**Which of the crystals that contain molybdenum meets a target formation energy**

Among 12 crystals that contain molybdenum, one with a formation energy of -0.58 eV/atom, within 0.02 eV/atom, is sought. Each candidate gets a separate rev-vdW-DF2 calculation in VASP 6.6.1.

The mean atomic mass is already known for every candidate:

```
candidate           mean atomic mass (u)
Pt2Mo2Te3Se4S (Pm)                109.40
Mo4Te3Se3SO (Pm)                   87.63
MoSnS4 (P2/m)                      57.15
WMoTe3Se (P2_1/m)                 123.59
VMoTeSe3 (P3m1)                    85.23
PtMoSe4 (P2/m)                    101.15
ReMoSn2S8 (P3m1)                   64.67
TaW2MoTe8 (Pmm2)                  138.78
Mo4Te4Se3S (Pm)                    96.93
HfMoTe3S (P3m1)                   114.88
WMoO6 (P4/n)                       46.97
Mo3As2P (P-62c)                    78.11
```

The choice draws on earlier results for crystals that contain molybdenum: there, a higher mean atomic mass usually comes with a higher formation energy.

The search starts with WMoTe3Se, which gives -0.26 eV/atom.

Since the result lies above the target, Pt2Mo2Te3Se4S comes next, with a lower mean atomic mass of 109.40 u. Its value is -0.24 eV/atom.

The result for Pt2Mo2Te3Se4S moved away from the target, against the rule of thumb, so the mean atomic mass is not all that counts. The search goes on. Since the result lies above the target, Mo4Te4Se3S comes next, with a lower mean atomic mass of 96.93 u. Its value is -0.48 eV/atom.

Drawing a straight line through the two latest points gives a mean atomic mass near 91.73 u, so Mo4Te3Se3SO (87.63 u) is next. It gives -0.57 eV/atom.

This is the crystal the search was looking for.